Shear strain between [001] and [010] required for a target mean nearest-neighbour distance in TiCrCN (Cm)

For TiCrCN (Cm), runs with PBEsol in VASP 6.6.1 were used to locate the shear strain between [001] and [010] that gives a mean nearest-neighbour distance of 2.0503 Å ± 0.0005 Å. Calculations are available only at the following settings: 0, +1.2, +2.4 and +3.6 %.

The run at 0 %, the first of the series, gives 2.0518 Å.

A value that is too high at the outermost setting leaves only one direction open. This was the outcome of the first run, and the search continued with +1.2 %, which gave 2.0505 Å.

The search therefore ends, having required two runs in total.